Target: mean nearest-neighbour distance of 2.468 Å, within 0.030 Å, among 8 crystals of three elements. Method r2SCAN+D3(BJ), program VASP, one candidate per run.

For every candidate the mean atomic mass is known beforehand. It is given below.

| candidate | structure | mean atomic mass (u) |
|---|---|---|
| In4Se3S | P-3m1 | 91.0 |
| AlB3N4 | Imm2 | 14.4 |
| Ga5As2P3 | R3m | 59.1 |
| Ga3AlN4 | P-4m2 | 36.5 |
| Ti4Te5Se3 | Pm | 88.9 |
| HgCdTe2 | P3m1 | 142.1 |
| ZrTi3Se8 | P-3m1 | 72.2 |
| ZnSiO3 | R3m | 28.3 |

Among crystals of three elements, earlier results indicate that a higher mean atomic mass mostly goes with a larger mean nearest-neighbour distance. The choice of candidates was guided by this. The first candidate is Ti4Te5Se3. Its mean nearest-neighbour distance comes out as 2.633 Å. The value exceeds the target. A lower mean atomic mass is chosen, that of ZrTi3Se8 (72.2 u), giving 2.570 Å. Linear estimate: mean atomic mass about 45.2 u. The closest remaining candidate is Ga3AlN4, at 36.5 u. Result: 1.923 Å. By the linear estimate, the mean atomic mass should be about 66.6 u. Nearest among the remaining crystals: Ga5As2P3, 59.1 u, giving 2.371 Å. End of search, target 2.468 Å. The mean atomic mass of the wanted crystal is placed between 59.1 u and 72.2 u by the results so far and by the guiding rule. None of the remaining candidates has a mean atomic mass in this interval. Of the crystals computed, Ga5As2P3 came closest, with 2.371 Å.